Finding the biaxial strain in the (11-20) plane that gives AlInSbP (P3m1) a chosen volume per atom

The aim is to find the biaxial strain in the (11-20) plane for which AlInSbP (P3m1) has a volume per atom of 26.905 Å³, with a tolerance of 0.040 Å³. Each run is a calculation with PET-MAD-S 1.6 in UPET 0.3.1. Calculations are available only at the following settings: -3, -2, -1 and 0 %.

The search begins with a run at 0 %. The result is 27.203 Å³. We know that stretching a crystal usually gives it more volume. With the value too high, the next run uses -1 % and gives 26.904 Å³. The result lies within the tolerance, and no further runs are needed.